**On the share of Zn replaced by Mg needed for a given density of states near the Fermi level in Zn (hcp)**

Which share of Zn replaced by Mg gives Zn (hcp) a density of states near the Fermi level of 0.329 states/eV per atom, within 0.003 states/eV per atom, is determined here by calculations with PBE in CP2K. Prior to the calculations, r2SCAN was used to relax the crystal structures. Runs could be performed at 0, 25, 50, 87.5 and 100 % and at no other settings.

At 50 %, the first run yields 0.262 states/eV per atom. With the result too low and no direction yet known, a second run is made at 100 %, giving 0.335 states/eV per atom. Next comes 87.5 %, between 50 % and 100 %, whose results enclose the target. It gives 0.321 states/eV per atom. The search therefore ends without a match. Its closest result is 0.335 states/eV per atom, obtained with 100 %. The target of 0.329 states/eV per atom lies between the results for 87.5 % and 100 %, and a straight line through them would reach it at roughly 95 %.